This search concerns 12 crystals of three elements, of which one with a minimum direct gap within 0.1 eV of 0.9 eV is to be found. Each candidate is evaluated separately in GPAW with PBEsol.

For each candidate, the formation energy has been obtained in earlier calculations. These values are listed here.

```
candidate     structure  formation energy (eV/atom)
LaScO3             Pnma                       -3.61
Al4Sb3P            Pmm2                       -0.20
WPbS4            I4_1/a                       -0.39
Mg4Ta2O9          P-3c1                       -2.87
TiGeO4             P321                       -2.28
Sr4As2O          I4/mmm                       -1.63
ScBiO3              R3m                       -2.39
CoNiF4           P2_1/c                       -1.62
HfSnS4             P2_1                       -0.89
NaCuO            I4/mmm                       -0.96
TiNiGe     half-Heusler                       -0.75
YPS4                I-4                       -0.94
```

Earlier results for crystals of three elements show that those with a higher formation energy mostly have a smaller minimum direct gap. This is used to guide the choice of candidates.

Starting with TiNiGe, a value of 1.4 eV was obtained. As the last result is too high, WPbS4, with a higher formation energy (-0.39 eV/atom), was calculated next and gave 0.9 eV. This is within the tolerance of the target, so this crystal is the one sought, and the search was ended after two runs.